# Screening crystals of space group R3 by minimum optical phonon frequency

To find which of 11 crystals of space group R3 has a minimum optical phonon frequency of 85.87 cm⁻¹, within 3.00 cm⁻¹, we run SevenNet-l3i5 calculations in SevenNet on one candidate at a time. For guidance we use the mean atomic mass, which is known for all candidates:

| candidate | mean atomic mass (u) |
|---|---|
| ScAl2InO6 | 31.0 |
| Ti3GaO6 | 30.9 |
| LuGa3O6 | 48.0 |
| Co3IrSi3Ge | 65.7 |
| Sc2AlInO6 | 32.8 |
| Co3RuSi3Ge | 54.3 |
| YAl2GaO6 | 30.9 |
| Ru4GeSn3 | 104.1 |
| ScIn5N6 | 58.6 |
| GdGa3O6 | 46.2 |
| ScTiBi2O6 | 60.7 |

Among crystals of space group R3, a higher mean atomic mass mostly goes with a lower minimum optical phonon frequency, according to earlier results. This helps us choose. The first candidate is GdGa3O6, with a minimum optical phonon frequency of 124.19 cm⁻¹. That is too high, so the next crystal should have a higher mean atomic mass: ScTiBi2O6, with 60.7 u. It gives 56.84 cm⁻¹. A linear estimate from the last two results points to a mean atomic mass near 54.5 u. The closest remaining candidate is Co3RuSi3Ge, at 54.3 u, which gives 128.03 cm⁻¹. Draw a straight line through the last two results: it reaches the target at a mean atomic mass of about 58.1 u. Among those left, ScIn5N6 with 58.6 u is nearest. Its result is 84.46 cm⁻¹. That is close enough to the target of 85.87 cm⁻¹, so this crystal is the answer.